A crystal with the wanted mean nearest-neighbour distance among crystals of space group Pm-3m

You want to know which of 11 crystals of space group Pm-3m comes to a mean nearest-neighbour distance of 3.16 Å, give or take 0.03 Å. I work through them one at a time with PBE+D3(BJ) in CP2K 2026.2.

Here is the known mean atomic mass of every candidate.

<table>
<tr><th>candidate</th><th>mean atomic mass (u)</th></tr>
<tr><td>Sr3PbO</td><td>97.21</td></tr>
<tr><td>CsK3F4</td><td>40.77</td></tr>
<tr><td>K3AuO</td><td>66.05</td></tr>
<tr><td>Cs3KF4</td><td>64.23</td></tr>
<tr><td>Te</td><td>127.60</td></tr>
<tr><td>Na3LiCl4</td><td>27.21</td></tr>
<tr><td>La4BiSb3</td><td>141.24</td></tr>
<tr><td>SrCd3O4</td><td>61.11</td></tr>
<tr><td>Ca3PbO</td><td>68.69</td></tr>
<tr><td>BaB6</td><td>28.88</td></tr>
<tr><td>NaLi3Cl4</td><td>23.20</td></tr>
</table>

The choice follows a trend from earlier results for crystals of space group Pm-3m: a higher mean atomic mass mostly comes with a larger mean nearest-neighbour distance.

I start with Cs3KF4, which gives 2.98 Å.

That is too low, so I take a crystal with a higher mean atomic mass next: Sr3PbO, whose mean atomic mass is 97.21 u. It gives 2.81 Å.

Against the rule of thumb, Sr3PbO takes me further from the target. Clearly more than the mean atomic mass matters. Since the result lies below the target, I pick La4BiSb3, whose mean atomic mass is higher at 141.24 u. It gives 3.25 Å.

The linear estimate from the last two results points to a mean atomic mass of about 132.23 u. Te is nearest among those left, with 127.60 u, and comes out at 3.17 Å.

It falls within the tolerance, so this crystal is the one, found after four runs.